The band gap of HfSeS (P3m1) is to be brought to 0.728 eV, within 0.008 eV, by a suitable choice of number of layers. The calculations use PBE+D3(BJ) in VASP 6.6.1. The choice is limited to 1, 2, 3 and 5 layers, since these are the only settings at which runs can be made.

Starting at 2 layers, the calculation gives 0.642 eV. The value is below the target, and a single run does not show which way to go. A second run at 3 layers gives 0.605 eV. The value moved away from the target, so the search turns to 1 layer, on the other side, which gives 0.729 eV. The result lies within the tolerance, and the search stops here.